## Which of the films with (110) faces that contain molybdenum has the wanted surface energy

This search covers 14 films with (110) faces that contain molybdenum. The target surface energy is 2.876 J/m², with a tolerance of 0.080 J/m². One candidate at a time is calculated with PBEsol, using the unnamed plane-wave code. Earlier calculations give the mean nearest-neighbour distance of each candidate. The table lists them.

```
candidate      crystal structure    film  mean nearest-neighbour distance (Å)
Mo(110)                      bcc  19.9 Å                               2.6755
MoAs2(110)                  C2/m  12.1 Å                               2.5234
Nb2Mo3(110)                 C2/m  12.7 Å                               2.6628
TiMo8(110)                I4/mmm  13.3 Å                               2.6578
MoSi2(110)                I4/mmm  11.3 Å                               2.5442
NiMoO4(110)                 Cmcm  14.1 Å                               1.7876
Mo5As4(110)                 I4/m  20.3 Å                               2.5093
WMoN2(110)                  Pmm2   5.0 Å                               2.0637
TaWMo2(110)              Heusler   9.0 Å                               2.6672
MoB4(110)                   Immm  12.6 Å                               1.8351
ZnMoO4(110)                 P2/c   3.6 Å                               1.7843
MoSiGe(110)                 I4mm   9.2 Å                               2.5516
TiNb2Mo3(110)             P4/mmm   4.5 Å                               2.5909
Mo6C5(110)                  C2/m   8.8 Å                               2.0038
```

Earlier results for films with (110) faces that contain molybdenum show a pattern. Those with a larger mean nearest-neighbour distance mostly have a higher surface energy. This guides our choice among them. Nb2Mo3(110) is the first candidate. It gives a surface energy of 3.188 J/m². This is above the target. A smaller mean nearest-neighbour distance should help. MoAs2(110) has a mean nearest-neighbour distance of 2.5234 Å, and its result is 1.299 J/m². A linear estimate suggests a mean nearest-neighbour distance of about 2.6398 Å. No remaining candidate is closer to this than TiMo8(110), at 2.6578 Å. The calculation gives 3.095 J/m². The value is too high. We therefore choose a crystal with a smaller mean nearest-neighbour distance. That crystal is MoSiGe(110), with 2.5516 Å. It gives 2.179 J/m². This result is too low. A crystal with a larger mean nearest-neighbour distance is tried next. That is TiNb2Mo3(110), with a mean nearest-neighbour distance of 2.5909 Å. It gives 2.707 J/m². The closest result of the search was 2.707 J/m², found for TiNb2Mo3(110). By the guiding rule and the values obtained, the wanted mean nearest-neighbour distance lies between 2.5909 Å and 2.6578 Å. None of the untried candidates reaches that range. The search ends at this point.